For Cu3Pd (Cu3Au type), the biaxial strain in the (001) plane is varied until the strain normal to the plane reaches 1.322 %, within 0.300 %. Each value comes from LDA in GPAW. Settings available for runs: -2, -1, +1 and +2 %. Intermediate values are not covered.

The search begins at +2 %, with a result of -2.929 %. The current result is too low, and a crystal that is stretched in a plane usually gets thinner across it. The search therefore moves to -1 % and obtains 1.395 %. With this result inside the tolerance, the search is complete.